We want to find the pressure at which Na2SnPbO4 (P-6m2) has a mean nearest-neighbour distance of 2.1749 Å, within 0.0030 Å. The runs are done with PBE in GPAW. Keep in mind that calculations are available only at 0, 2.5, 5 and 10 GPa, so the answer has to be one of these settings.

A first run at 0 GPa gives 2.1890 Å. So far the result is too high. Recall that pressure usually brings the atoms closer together. Following that, we try 2.5 GPa next and obtain 2.1748 Å.

This is within the tolerance, so the search stops here. Interpolated between the runs we made, the setting for exactly 2.1749 Å is about 2.48 GPa.